## Reaching a chosen shortest interatomic distance in CdTe (rock salt) by adjusting pressure

Calculations with PBE in the unnamed plane-wave code are used to determine the pressure at which the shortest interatomic distance of CdTe (rock salt) comes to 3.056 Å, within a tolerance of 0.003 Å. The settings available for the runs are limited to -2, -1, 0, 0.3, 0.7, 3, 5 and 7.5 GPa.

At 0 GPa, the initial run gives a value of 3.063 Å. The result up to this point is too high. It is known that pressure usually brings the atoms closer together, so the setting has to be shifted accordingly, and with 5 GPa the calculation gives 2.975 Å. If the last two results are joined by a straight line, the target falls at about 0.40 GPa. The closest setting on offer is 0.3 GPa, which gives 3.056 Å. This meets the target of 3.056 Å within the tolerance, and so the search is finished.

The table below lists all of the runs described above, in the order in which they were made.

```
pressure (GPa)	shortest distance (Å)
0	3.063
5	2.975
0.3	3.056
```